A density of 9.923 g/cm³, within 0.300 g/cm³, is sought among 14 crystals with the half-Heusler structure. The density of each candidate is obtained separately from an r2SCAN calculation in VASP. For each candidate, the table gives the mean atomic mass, which is known in advance.

```
candidate,mean atomic mass (u)
NbCoGe,74.8
KNaSe,47.0
BaSrSi,84.3
ScPdP,60.8
LiTlC,74.4
LiMgP,20.7
NbFeBi,119.2
InIrAs,127.3
ZnAgP,68.1
GdPtBi,187.1
YPdSb,105.7
TiInAu,119.9
NbRhGe,89.5
MnGaPt,106.6
```

Earlier results for crystals with the half-Heusler structure point to a tendency for the density to be higher when the mean atomic mass is higher, and the search makes use of this.

The crystal NbFeBi comes first, and its density turns out to be 10.749 g/cm³. Since the result lies above the target, the next candidate should have a lower mean atomic mass. The crystal MnGaPt, with 106.6 u, gives 9.927 g/cm³. With this the result falls inside the tolerance, which identifies the crystal that was looked for.